Calculations with PBEsol in VASP 6.6.1 are used to search 15 crystals that contain cerium. The target is a density of states near the Fermi level of 3.90 states/eV per atom, with a tolerance of 0.10 states/eV per atom. One candidate is calculated at a time.

Earlier calculations give the volume per atom for every candidate. The following table lists them.

| candidate | volume per atom (Å³) |
|---|---|
| LaCeCu4 (F-43m) | 16.97 |
| KCeRu2O6 (P4/mmm) | 11.78 |
| Ce3Hg (I4/mmm) | 24.77 |
| CeC (rock salt) | 16.81 |
| CeIn3Cd2Rh (P-4m2) | 22.62 |
| CeTe (rock salt) | 30.26 |
| CeIr3B2 (P6/mmm) | 13.38 |
| CeCuPbO4 (I4mm) | 14.12 |
| CeHfN2 (P4/mmm) | 13.39 |
| Ce2AsO2 (I4/mmm) | 17.81 |
| CeZnCuO4 (I4mm) | 11.89 |
| CeGaO3 (cubic perovskite) | 11.37 |
| CeFeRu (Imma) | 16.10 |
| Ce2AuO4 (I4/mmm) | 14.15 |
| CeMg2 (cubic Laves) | 25.57 |

Earlier results for crystals that contain cerium show a pattern. Those with a larger volume per atom mostly have a higher density of states near the Fermi level. This guides the choice of candidates. The starting candidate is CeZnCuO4. The value obtained is 0.16 states/eV per atom. The result lies below the target. We therefore turn to a crystal with a larger volume per atom: CeTe, at 30.26 Å³. Its value is 3.83 states/eV per atom. This is the crystal we were looking for.